Locating the share of Si replaced by Sb at which Si2GeN4 (Pm) reaches a target maximum gap near the Fermi level

Calculations with PW91 in VASP determine the share of Si replaced by Sb at which Si2GeN4 (Pm) has a maximum gap near the Fermi level of 3.41 eV, to within 0.10 eV. Before these calculations, all structures had been relaxed with PBE. Runs are available only at 0, 8.33, 12.5 and 25 %.

First run, at 25 %: 0.74 eV. The first run used the setting at one end of the range, and its value came out too low. That leaves only the settings on one side, so 8.33 % is tried next. It gives 1.87 eV. Right direction, too short a step. The next run, at 0 %, gives 3.48 eV. This meets the target of 3.41 eV within tolerance, so no further runs are needed.